### Which pressure gives HfS2 (CdI2 type) the wanted minimum optical phonon frequency

This section looks for the pressure at which the minimum optical phonon frequency of HfS2 (CdI2 type) is 171.47 cm⁻¹, within 1.00 cm⁻¹. All runs use HSE06+D3 in VASP. The accessible settings are limited to 0, 2, 4 and 8 GPa, and no intermediate values can be run.

The search starts at 0 GPa, which gives 158.56 cm⁻¹. With the first run at the end of the available range and its result too low, all remaining candidates lie on one side. 4 GPa is tried next and gives 170.94 cm⁻¹. Here the result falls within the tolerance, which concludes the search.